Here we search among 13 crystals that contain niobium for a mean nearest-neighbour distance of 2.1294 Å. A result within 0.0300 Å counts as a match. We calculate the candidates one after another with PET-MAD-S 1.6 in UPET.

To guide the search, we can use the mean atomic mass, which is known for all candidates. Here it is:

| candidate | structure | mean atomic mass (u) |
|---|---|---|
| NbWMo2 | Heusler | 117.16 |
| Ba4Nb2O9 | P6_3/m | 58.61 |
| ZrHf3Nb4N8 | P-6m2 | 69.40 |
| TiNbCN | P3m1 | 41.70 |
| NbCu2Pt | P4/mmm | 103.77 |
| TaNbW12 | Cmmm | 177.14 |
| TaNbVSbO10 | Pm | 43.32 |
| Ta2NbCrN4 | P3m1 | 70.35 |
| NaNbO3 | R3c | 32.78 |
| BaCaNb2O6 | P4/mmm | 45.92 |
| Nb2O5 | Pmm2 | 37.97 |
| Nb2V2CN3 | Imm2 | 42.72 |
| Ta5NbC3 | Cm | 114.85 |

Among crystals that contain niobium, a higher mean atomic mass mostly goes together with a larger mean nearest-neighbour distance, as earlier results show. This gives us a useful hint for choosing the next candidate. To begin, we calculate NbCu2Pt and obtain a mean nearest-neighbour distance of 2.6889 Å. The result is above the target. Moving to a lower mean atomic mass leads to NaNbO3, whose mean atomic mass is 32.78 u. The calculation gives 1.9853 Å. The last two results define a straight line, and that line meets the target at a mean atomic mass of about 47.32 u. Of the remaining candidates, BaCaNb2O6, with 45.92 u, is the best match. It gives 2.1757 Å. If we draw a straight line through the last two results, it reaches the target at a mean atomic mass of roughly 42.72 u. The closest remaining candidate is Nb2V2CN3 (42.72 u), which gives 2.1170 Å. This falls within the tolerance, so the search is complete after four runs, and this crystal is our answer.